The question here is which strain along [001] under uniaxial stress sets the volume per atom of PdPtSiGe (Pmc2_1) to 15.58 Å³, within 0.01 Å³, and we answer it with r2SCAN calculations in VASP. Only the settings -0.8, 0, +0.8 and +1.6 % are open to calculation.

The search begins at 0 %, where the result is 15.62 Å³.
So far the result is too high, and stretching a crystal usually gives it more volume. The search therefore continues with -0.8 % and obtains 15.58 Å³.
This is close enough to the target of 15.58 Å³, which ends the search after two runs.